The share of Br replaced by Cl required for BeBr2 (Ibam) to have a lattice parameter c of 5.4992 Å, within a tolerance of 0.0200 Å, is found through a series of r2SCAN+D3(BJ) calculations in GPAW 26.7.0. Runs can be carried out at 0, 25, 50, 75 and 100 %, and at no other setting.

The search begins at 100 %, where the result is 5.2080 Å. The value from the first run, made at the end of the available range, is too low. The search accordingly moves to the settings that remain on one side, beginning with 75 %, which gives 5.2847 Å. A linear estimate from the last two results places the target near 5 %. The closest setting available, 0 %, yields 5.5361 Å. As 0 % and 75 % give results on either side of the target, the next setting is 50 %. It yields 5.3665 Å. The target falls between the values obtained at 0 % and 50 %. A run at 25 %, which lies between these settings, yields 5.4493 Å. No setting in the available range achieves the target of 5.4992 Å within the tolerance. The results for 0 % and 25 %, which are neighbours, lie on either side of it. The nearer of the two is 0 %, at 5.5361 Å, and a straight line through both results crosses the target at approximately 11 %.